**Picking out one of the crystals of space group P3m1 by its Debye temperature**

The question is which of 9 crystals of space group P3m1 has a Debye temperature of 556.23 K, within 20.00 K. The Debye temperature is calculated for one candidate at a time with PET-OMAD-S in UPET. Below are the candidates together with their mean atomic mass, which is known already.

| candidate | mean atomic mass (u) |
|---|---|
| Hf2NbC2N | 81 |
| InCuAu2 | 143 |
| HfTi2SiC4 | 44 |
| B2PN | 17 |
| TaNbN2 | 75 |
| Zn3BeSeS3 | 48 |
| Ga3In2AuBi6 | 157 |
| Ga3SbPN | 63 |
| HfTiNbN3 | 60 |

In earlier results for crystals of space group P3m1, those with a higher mean atomic mass have mostly had a lower Debye temperature, and this guides the choice here.

For the first candidate, B2PN, the calculated Debye temperature is 1136.36 K. Being too high, this calls for a candidate with a mean atomic mass that is higher. Hf2NbC2N, at 81 u, gives 550.05 K. Since this meets the target value 556.23 K, the search is finished.